To find the biaxial strain in the (001) plane at which ZrHfSi2O8 (I-4m2) had a minimum direct gap of 4.95 eV, within 0.03 eV, a series of PBEsol calculations was run in VASP. Only the settings 0, +1.5, +3 and +4.5 % were available for the runs.

At 0 %, the first run gave 5.17 eV. At the outermost setting the value was too high. This left the settings on one side only, and of these +3 % was taken next. It gave 4.78 eV. A straight line through the last two runs reached the target at about +1.7 %. The nearest available setting was +1.5 %, which gave 4.97 eV. That value was close enough to 4.95 eV, and no further runs were made. In total the search took three runs.